Screening crystals that contain cadmium for a chosen formation energy

Among 13 crystals that contain cadmium, one with a formation energy of −0.97 eV/atom, within 0.04 eV/atom, is sought. Candidates are calculated one at a time with r2SCAN in GPAW 26.7.0. For all candidates, the mean atomic mass is known in advance:

```
candidate           mean atomic mass (u)
Zn3Cd3Te4SeS (Pm)                     96
BeCdPb2As4 (I-42m)                   104
CdSeO4 (Pmn2_1)                       43
Ti3Cd2O8 (R-3m)                       38
BaCd2As2 (P-3m1)                     102
CdSnSe2 (P4/mmm)                      97
Zn2CdHg3Te6 (Cm)                     134
CaCdGe (P-62m)                        75
CdHgSeS (Ima2)                       106
Mg3CdSe4 (Cm)                         63
Mg2BeCd2HgSe6 (Pm)                    80
Cd3SnTe4 (P4/mmm)                    121
MgCd5S6 (Cm)                          65
```

Earlier results for crystals that contain cadmium show that those with a higher mean atomic mass mostly have a higher formation energy. The choice of candidate follows this rule. First, Mg3CdSe4 is calculated, giving −1.29 eV/atom. The result is too low, which points to a higher mean atomic mass. The next candidate is therefore Mg2BeCd2HgSe6, with a mean atomic mass of 80 u, and it gives −0.90 eV/atom. The last two results, joined by a straight line, point to a mean atomic mass of about 77 u. Of the remaining crystals, CaCdGe, with 75 u, is closest and gives −0.57 eV/atom. The rule of thumb fails for CaCdGe, whose result moved away from the target, so more than the mean atomic mass is at work. The search goes on. Since the result lies above the target, the next candidate should have a lower mean atomic mass. The choice is MgCd5S6 (65 u), giving −0.96 eV/atom. This crystal matches the target, and the search ends here.